The aim is to find, among 10 crystals of three elements, one with a maximum atomic spin moment of 7.0 μB, within a tolerance of 0.3 μB. The calculations use PBE+U in VASP 6.6.1 and are done one candidate at a time.

For each candidate, the volume per atom from earlier calculations is as follows.

| candidate | volume per atom (Å³) |
|---|---|
| Cr2CoO4 (spinel) | 10.84 |
| GdPt2Ge (Pnma) | 18.92 |
| KMn2F6 (Imma) | 16.83 |
| VNO5 (P4/n) | 13.24 |
| GdPt3Si (P4/nmm) | 18.88 |
| ZnCo2O4 (spinel) | 9.68 |
| CoPt3O4 (Cc) | 12.15 |
| Cs6Mn2O7 (P2_1/c) | 24.77 |
| LaMnF7 (P2_1) | 15.68 |
| Sr3Mn10O17 (R-3m) | 12.90 |

Among crystals of three elements, a larger volume per atom has mostly gone with a larger maximum atomic spin moment in earlier results. We use this to pick the next candidate.

Starting with CoPt3O4, we obtain 2.7 μB. The value lies below the target. The next candidate, GdPt2Ge, has a larger volume per atom of 18.92 Å³ and yields 6.9 μB. That matches the target of 7.0 μB, so this crystal is the one sought.